## Matching a required effective hole mass within a set of sheets that contain sulfur

Among 10 sheets that contain sulfur, a crystal with an effective hole mass of 0.30 mₑ, within 0.02 mₑ, was sought. Candidates were calculated one after another using PBE+D3(BJ) in GPAW. The following values of minimum direct gap, one per candidate, came from earlier calculations.

| candidate | form | minimum direct gap (eV) |
|---|---|---|
| Zr2Se3S | 2 layers | 0.4 |
| Bi2Sb2Te4SeS | single layer | 1.0 |
| ZrHf2TiS8 | 2 layers | 0.6 |
| AlInS3 | single layer | 2.1 |
| Zr2Se3S3 | single layer | 0.5 |
| Pt3SnS8 | 2 layers | 1.2 |
| GeS2 | 3 layers | 1.4 |
| ZrSnSe3S | 2 layers | 0.9 |
| In4TeSeS2 | single layer | 1.4 |
| PtS2 | single layer | 1.9 |

For sheets that contain sulfur, earlier results indicated that effective hole mass mostly rose with minimum direct gap, with a larger minimum direct gap giving a larger effective hole mass. Candidates were chosen accordingly.

The first candidate was PtS2, with an effective hole mass of 1.86 mₑ.

Since the last result exceeded the target, Zr2Se3S was tried next, as its minimum direct gap of 0.4 eV was smaller. It gave 0.19 mₑ.

The last two results, joined by a straight line, suggested a minimum direct gap of about 0.5 eV. The next run was therefore for Zr2Se3S3, at 0.5 eV, and gave 0.24 mₑ.

To bring the value up toward the target, ZrHf2TiS8 was taken next for its larger minimum direct gap of 0.6 eV. The result was 0.23 mₑ.

The result for ZrHf2TiS8 moved away from the target, against the rule of thumb, so minimum direct gap was not all that counted. The search continued. To bring the value up toward the target, ZrSnSe3S was taken next for its larger minimum direct gap of 0.9 eV. The result was 0.30 mₑ.

This crystal was within the tolerance of the target, and the search ended after five runs.